Searching crystals of space group R-3m that contain sulfur for a target minimum direct gap

This search goes through 12 crystals of space group R-3m that contain sulfur until one reaches a minimum direct gap of 3.04 eV within 0.10 eV. Calculations use PBE in Quantum ESPRESSO 7.5, one candidate at a time.

For each candidate, the volume per atom is already known from previous calculations:

<table>
<tr><th>candidate</th><th>volume per atom (Å³)</th></tr>
<tr><td>SnPb4Se3S2</td><td>28.35</td></tr>
<tr><td>Pb5SeS4</td><td>27.61</td></tr>
<tr><td>Cs2Al2SO3</td><td>20.99</td></tr>
<tr><td>RbBiS2</td><td>29.50</td></tr>
<tr><td>KBiS2</td><td>27.73</td></tr>
<tr><td>Mg6ZnS7</td><td>17.68</td></tr>
<tr><td>PtPb3S8</td><td>26.24</td></tr>
<tr><td>NaBiS2</td><td>24.55</td></tr>
<tr><td>NaYS2</td><td>22.97</td></tr>
<tr><td>Pb2TeS</td><td>30.93</td></tr>
<tr><td>MgS2</td><td>20.95</td></tr>
<tr><td>KYS2</td><td>26.16</td></tr>
</table>

Among crystals of space group R-3m that contain sulfur, a larger volume per atom has mostly gone with a smaller minimum direct gap in earlier results. The search uses this to pick candidates.

Starting with RbBiS2, we obtain a minimum direct gap of 1.73 eV. That is too low, so a crystal with a smaller volume per atom comes next: NaBiS2, with a volume per atom of 24.55 Å³. It gives 1.62 eV. NaBiS2 goes against the rule of thumb: its result is further from the target, so other factors besides the volume per atom matter. Since the value is too low, we choose Cs2Al2SO3, whose volume per atom is smaller at 20.99 Å³. The result is 3.54 eV. That is too high, so a crystal with a larger volume per atom comes next: NaYS2, with a volume per atom of 22.97 Å³. It gives 3.10 eV. With this result, the sought crystal is found and the search is complete.